Goal: find the biaxial strain in the (100) plane at which MnSn2 (I4/mcm) has a maximum atomic spin moment of 2.037 μB within 0.004 μB, using PBEsol calculations in GPAW. Runs are possible only at -2.25, -1.5, -0.75 and 0 %.

With 0 % as the starting point, the value is 2.099 μB.

Too high: that was the outcome of the first run, made at the end of the available range. With the search now confined to one side, −1.5 % is tried next and gives 2.038 μB.

The target of 2.037 μB is met within the tolerance, and the search is complete after two runs.